Progress on finding a wanted minimum direct gap among crystals that contain titanium

Among 11 crystals that contain titanium, we look for a minimum direct gap of 1.407 eV within 0.090 eV, running PBE calculations in ABINIT 10.8.3 for one candidate at a time.

Earlier calculations give the formation energy for each candidate, as the table lists.

```
candidate           formation energy (eV/atom)
Ba3ZrTi2O9 (Amm2)                      -3.1295
CaTiAl2O6 (I-42m)                      -2.8109
BaSrTi2O6 (Fm-3m)                      -3.1067
SrTi2PbO6 (Pmm2)                       -2.7177
Li2TiWO6 (R3)                          -2.4658
TiO2 (fluorite)                        -2.7474
Zr2HfTiO8 (I-42m)                      -3.2903
TiO2 (P3_221)                          -3.0085
TiGeO4 (Cmmm)                          -2.2881
HfTiSe4 (Pc)                           -1.0265
Ba2Ti2N3F3 (P-4m2)                     -2.2213
```

Among crystals that contain titanium, a higher formation energy mostly goes with a smaller minimum direct gap, according to earlier results. The search uses this to pick candidates.

Our first calculation, for CaTiAl2O6, yields a minimum direct gap of 1.617 eV.

The result is too high, so we move to a crystal with a higher formation energy: SrTi2PbO6, with -2.7177 eV/atom. It gives 2.905 eV.

SrTi2PbO6 does not follow the rule of thumb: its result moves away from the target. Other factors besides formation energy play a part, and we keep searching. We are above the target and move to a higher formation energy: Ba2Ti2N3F3, at -2.2213 eV/atom, yields 1.402 eV.

This is the crystal in question, and the search ends after three runs.